Using PET-OMAD-S in UPET 0.3.1, I searched for the share of Al replaced by In at which the formation energy of Al4Sb3As (Amm2) equals -0.146 eV/atom, within a tolerance of 0.004 eV/atom. As it stands, we can compute results at 0, 25, 50, 75 and 100 % and at no other settings.

A first run at 50 % gave a value of -0.126 eV/atom. The result is too high, but a single run cannot indicate the direction. A second run at 0 % gave -0.174 eV/atom. On a straight line through the two latest runs, the target falls at about 29 %. The run at 25 %, the closest available, gave -0.144 eV/atom. As this is within the tolerance, no further runs were needed. The search took three runs in total.